# Finding the strain along [100] under uniaxial stress that gives Mo4Se5S3 (Pm) the wanted transverse strain

At which strain along [100] under uniaxial stress does the transverse strain of Mo4Se5S3 (Pm) reach -0.112 %, within 0.020 %? I answer this question with PET-OMAD-S+D3(BJ) calculations in UPET. For this question, I am limited to -1, -0.5, +0.5 and +1 %.

At -1 % the calculation gives 0.236 %.

My result is too high at this point. Since a crystal that is stretched in one direction usually shrinks across it, the next setting should be +0.5 %. It gives -0.117 %.

This is within the tolerance, so the search ends here.

An interpolation between the runs suggests that exactly -0.112 % corresponds to about +0.479 %.